I looked for the biaxial strain in the (001) plane at which ZnSnP2 (I-42d) has a band gap of 1.979 eV, allowing 0.002 eV either way, and used B3LYP in VASP for every run. Before these calculations, the crystal structures were relaxed with PBEsol. Runs can be done at -1, 0, +1 and +2 % and at no other setting.

The first run, at 0 %, gave 1.976 eV. The result lies below the target, but one run says nothing about the direction, so I added a run at -1 %. That gave 1.984 eV. This search ended without a match. -1 % and 0 % are next to each other among the available settings, and their results enclose 1.979 eV, yet both fall outside the tolerance. I record 0 % as the closest, with 1.976 eV. Interpolating linearly between them puts the target at about -0.4 %.